**Finding the thickness of a film with (100) faces that gives NbVN2 (Imm2) a chosen density of states near the Fermi level**

At which thickness of a film with (100) faces does the density of states near the Fermi level of NbVN2 (Imm2) reach 0.840 states/eV per atom, to within 0.009 states/eV per atom? We answer this with PBEsol calculations in Quantum ESPRESSO. Only the settings 4.3, 5.7, 7.1 and 8.5 Å are available for runs.

Our first run is at 5.7 Å. It yields 0.791 states/eV per atom. We are below the target and cannot yet tell which way to move, so we run at 7.1 Å. The result is 0.701 states/eV per atom. This step went in the wrong direction, so the next run is at 4.3 Å, on the other side. The result is 0.836 states/eV per atom. That is within the tolerance, which ends the search after three runs.